### Tuning the density of Ti6GaAs (P-6m2) through the biaxial strain in the (0001) plane

To find the biaxial strain in the (0001) plane for which the density of Ti6GaAs (P-6m2) equals 5.642 g/cm³ within 0.020 g/cm³, we run a series of PBEsol calculations in GPAW. The calculations are limited to a fixed set of settings, namely -2, -1, 0, +1 and +2 %.

We start at 0 %, which gives 5.777 g/cm³.

It is well established that stretching a crystal usually lowers its density. With the current value too high, the sensible next choice is +1 %, and it yields 5.703 g/cm³.

A straight line through the last two runs reaches the target at about +1.8 %. The nearest available setting is +2 %, which gives 5.630 g/cm³.

This is close enough to the target of 5.642 g/cm³, within the tolerance, and the search ends after three runs.